Among 10 crystals that contain oxygen, a crystal with a Young's modulus of 43.46 GPa, to within 7.00 GPa, was sought. Candidates were calculated one after another with SevenNet-l3i5, using SevenNet. The following table records the formation energy of the candidates, taken from calculations made earlier.

```
candidate          structure  formation energy (eV/atom)
TaNbO4                P2_1/c                      -2.505
Mg2Al3GaO8              R-3m                      -2.763
Cd4SiSnO8              F-43m                      -1.451
In2Ag2S3O                 Pm                      -0.516
NaLaTi2O6             P4/mmm                      -3.042
LiBiO3                   R-3                      -1.195
HfTa3O8                 C2/m                      -2.767
ScAlO3      cubic perovskite                      -2.833
RbCOF3                P2_1/c                      -2.045
CuBiO3                  R-3c                      -0.749
```

Earlier work on crystals that contain oxygen had shown a general tendency for a higher formation energy to accompany a lower Young's modulus, and the search followed this tendency.

1. Cd4SiSnO8 was calculated first, and its Young's modulus was found to be 90.05 GPa.
2. The value lay above the target, so the search moved to a higher formation energy. For LiBiO3, with -1.195 eV/atom, the calculation gave 45.82 GPa.

With this result the search was complete, as the crystal met the target.